We want to find the pressure at which the lattice parameter a of Ga2TeSe (P-6m2) reaches 3.8427 Å, within 0.0050 Å. To answer this, we run calculations with PBE+D3(BJ) in VASP. For this question, the available settings are 0, 1, 2, 3 and 4 GPa, and we cannot compute any values in between.

The search starts at 0 GPa, where the result is 3.9367 Å. So far the result is too high. We know that pressure usually shortens the lattice parameters. This points to 1 GPa, which yields 3.9112 Å. We fit a straight line to the last two runs and find the target at roughly 3.7 GPa. Running at 4 GPa, the nearest available setting, gives 3.8442 Å. The search stops here, with three runs in total, because this value matches 3.8427 Å closely enough.